We look for the biaxial strain in the (100) plane that brings the band gap of Mg2SiSnAs4 (I-4) to 1.031 eV, to within 0.010 eV, with LDA calculations run in GPAW. You can run the calculation at -2, -1, 0, +1 and +2 %, but at no other setting.

We start at 0 % and obtain 1.089 eV. That is too high, and one run does not show which way to go, so a second run follows at +1 %: 1.035 eV. That meets the target 1.031 eV within the tolerance. Search complete after two runs.